The aim here is to find the biaxial strain in the (001) plane at which the minimum direct gap of SiO2 (C2) comes to 5.674 eV, within 0.010 eV. Each step is a PBE calculation run in ABINIT 10.8.3. Since calculations could be done at -2, -1, 0, +1 and +2 % only, the question must be answered among these values.

At 0 %, the starting point, the result is 5.615 eV. We are below the target, but one result is not enough to fix the direction. A run at -2 % gives 5.719 eV.

Drawing a straight line through the last two results, we expect the target near -1.1 %. We therefore run at -1 %, the closest available setting, and obtain 5.675 eV. This lies within the tolerance, so 5.674 eV counts as reached after three runs in total.